The target is a minimum optical phonon frequency of 66 cm⁻¹ for Sr3SnO (Pm-3m), within 1 cm⁻¹, and the setting to find is the strain along [110] under uniaxial stress. The runs used PBE in VASP. We can only run the calculations at -3, -2, -1 and 0 %.

The first run, at 0 %, gives 76 cm⁻¹. With the first run at the limit of the range giving a value that was too high, every remaining setting lies on one side of it. Next in line was -2 %, which gave 73 cm⁻¹. The last step went the right way but not far enough, so the next run is at -3 %, further on. It gives 66 cm⁻¹. That is close enough to 66 cm⁻¹, so no further runs are needed.